This page records a search among 11 crystals of space group P-3m1 for a minimum direct gap of 1.0 eV, with a tolerance of 0.1 eV. Each candidate is calculated in turn with r2SCAN+rVV10 in VASP 6.6.1. Before these calculations, all structures had been relaxed using rVV10. Below, each candidate is listed with its known mean atomic mass.

```
candidate  mean atomic mass (u)
AlGaBN3                    24.9
Sc2Ge2Te5                  97.0
ZrSn3Se8                   89.9
WTeSe                     130.1
Ge2Sb2Te5                 114.1
Ge2As2Te5                 103.7
WMoSe4                     99.3
ZrSn3S8                    58.7
MoTeSe                    100.8
WMoS4                      68.0
Y2Ge2Te5                  106.8
```

Among crystals of space group P-3m1, a higher mean atomic mass has mostly gone with a smaller minimum direct gap in earlier results. We use this to choose the next candidate.

The first candidate is Sc2Ge2Te5, and its minimum direct gap comes out as 0.8 eV.

This is below the target, so we move to a crystal with a lower mean atomic mass, namely WMoS4 (68.0 u), which gives 1.5 eV.

The linear estimate from the last two results is a mean atomic mass of about 88.7 u. The closest remaining candidate is ZrSn3Se8, at 89.9 u, which gives 1.0 eV.

That matches the target of 1.0 eV, and the search stops after three runs.